## Selecting from crystals that contain sodium a crystal of given band gap

We seek, among 12 crystals that contain sodium, a crystal with a band gap of 1.98 eV to within 0.20 eV. Each candidate is calculated in turn with WC, using FLEUR. The geometries on which these values rest were obtained earlier by relaxation with PBE.

Each candidate's mean atomic mass is known beforehand, as the following table shows.

```
candidate,structure,mean atomic mass (u)
Rb2NaBiCl6,P4/mmm,61.6
NaNbO3,R3m,32.8
Na3Li2Cl5,C2/m,26.0
Na2CuBr2Cl,P3m1,50.8
Na2In3Sn2Pb,Pmmm,104.4
NaIn,CsCl type,68.9
Na3IO,Pm-3m,42.4
Na4Tl3Hg,P-4m2,113.2
Na2Te,Pnma,57.9
Na4Tl3Au,P-4m2,112.8
NaCeO2,I4_1/amd,48.8
Na6CdCl8,Fm-3m,35.6
```

Earlier results for crystals that contain sodium show that those with a higher mean atomic mass mostly have a smaller band gap. This guides the choice among the candidates.

1. We begin with Na2CuBr2Cl, for which the calculation gives 1.29 eV.
2. This is too low, so a crystal with a lower mean atomic mass comes next: Na6CdCl8, whose mean atomic mass is 35.6 u. It gives 4.03 eV.
3. Taking the last two results as lying on a straight line, one expects the target near a mean atomic mass of 47.0 u. We therefore calculate NaCeO2, whose mean atomic mass of 48.8 u is the closest left, and obtain 0.00 eV.
4. Joining the last two results by a straight line suggests a mean atomic mass of about 42.3 u for the target. Among the crystals not yet calculated, Na3IO, with 42.4 u, lies nearest, and its result is 1.95 eV.

This is the crystal that was sought, and the search ends here.